At which thickness of a film with (010) faces does the work function of Ta3CN2 (Cm) reach 4.104 eV, within 0.010 eV? We answer this with PBEsol calculations in SIESTA. Only a fixed set of settings can be used. These are 4.4, 5.9, 7.4 and 8.9 Å.

We begin with 8.9 Å and obtain 4.127 eV. The first setting lies at the end of the range. Its value is too high. So the search continues on the one side that is left, with 5.9 Å. This gives 4.070 eV. Since the target falls between the results at 5.9 Å and 8.9 Å, we go to 7.4 Å. There we obtain 4.103 eV. This meets the target. The search is over after three runs.